### Choice of a crystal with a prescribed electron affinity from films that contain carbon

I searched 14 films that contain carbon for an electron affinity of 4.879 eV within 0.100 eV. The electron affinity of each candidate was computed individually with r2SCAN in VASP. The geometry of each crystal comes from a prior relaxation with PBEsol.

I list below the band gap of the candidates, as known from earlier calculations.

```
candidate       crystal structure              film  band gap (eV)
TiSiC2(11-20)                P3m1             6.5 Å           1.06
LaCO(010)                    C2/m             7.9 Å           3.18
CO2(001)                 P4_12_12             5.6 Å           6.01
Al2CS(11-20)                  R3m             6.9 Å           1.40
Si2Ge3C(010)                   Cm             7.2 Å           0.28
Si2GeSnC2(010)                 Cm             6.9 Å           0.38
SiC(110)              zinc blende   6.2 Å, H-capped           2.85
SnC(10-10)                 P6_3mc  12.3 Å, H-capped           1.81
NaC(110)                 I4_1/acd            11.8 Å           3.50
MoSi3C4(11-20)               P3m1             4.6 Å           0.21
SiSnC2(11-20)                 R3m            10.0 Å           0.60
Si3GeC2(100)                 Imm2             6.4 Å           0.51
Mg3NiC4(010)                 Immm             8.6 Å           0.34
NbSi2C3(11-20)               P3m1             6.3 Å           0.23
```

Earlier results for films that contain carbon show that those with a larger band gap mostly have a smaller electron affinity, and I used this to guide the choice.

1. I began with CO2(001), which gave 3.495 eV.
2. As the result was below the target, the next candidate needed a smaller band gap. NaC(110), with 3.50 eV, gave 1.654 eV.
3. With NaC(110), the value moved away from the target instead of toward it, so the band gap cannot be the only factor. To bring the value up, I chose MoSi3C4(11-20), whose band gap is smaller at 0.21 eV. Its result was 4.966 eV.

Its value matches the target of 4.879 eV within the tolerance, so this is the crystal I was looking for.